We look for the pressure that brings the minimum direct gap of RbPbBr3 (cubic perovskite) to 1.9 eV within 0.1 eV, calculating with SCAN in VASP. We can perform runs at 0, 2, 4 and 6 GPa, but at no other settings.

The first run, at 2 GPa, gives 1.6 eV. A second run at 6 GPa is needed, as the value is too low and one point alone cannot show which way to go. It yields 1.0 eV.

A straight line through the last two runs reaches the target at about 0.0 GPa. The nearest available setting is 0 GPa, which gives 1.9 eV. With this the target of 1.9 eV is met within the tolerance, and the search is complete.